We want to find, among 13 films that contain strontium, one with a surface energy of 0.357 J/m² give or take 0.030 J/m². Each candidate is calculated in turn using SIESTA with PBE.

Earlier calculations give the mean nearest-neighbour distance of all candidates, collected in the following table.

| candidate | crystal structure | film | mean nearest-neighbour distance (Å) |
|---|---|---|---|
| BaSrCuO3(010) | Imm2 | 8.1 Å | 2.15 |
| SrCu2O3(100) | Cmmm | 8.0 Å | 2.01 |
| SrNi2Ge2(100) | I4/mmm | 12.4 Å | 2.52 |
| Sr2HfO4(010) | Pbam | 15.5 Å | 2.20 |
| Sr2AuC(001) | Cmcm | 12.5 Å | 2.75 |
| Ba4Sr(100) | I4/m | 10.8 Å | 4.09 |
| Sr2N(11-20) | R-3m | 7.7 Å | 2.39 |
| Sr2SO(11-20) | R-3m | 5.9 Å | 2.60 |
| SrPd2As2(100) | I4/mmm | 6.7 Å | 2.66 |
| SrCl2(110) | fluorite | 7.3 Å | 2.99 |
| SrLa(11-20) | WC type | 7.7 Å | 3.74 |
| SrCaPBr(110) | P4/mmm | 9.2 Å | 2.96 |
| Sr2ZrHfO6(001) | P2_1/c | 8.8 Å | 2.12 |

Earlier results for films that contain strontium show that those with a larger mean nearest-neighbour distance mostly have a lower surface energy. This guides which candidate to try next.

Our first calculation is for Sr2AuC(001), with a result of 0.631 J/m². Above target. Going to a larger mean nearest-neighbour distance, we calculate SrCl2(110) (2.99 Å) and get 0.334 J/m². The result lies within the tolerance, which makes this crystal the answer.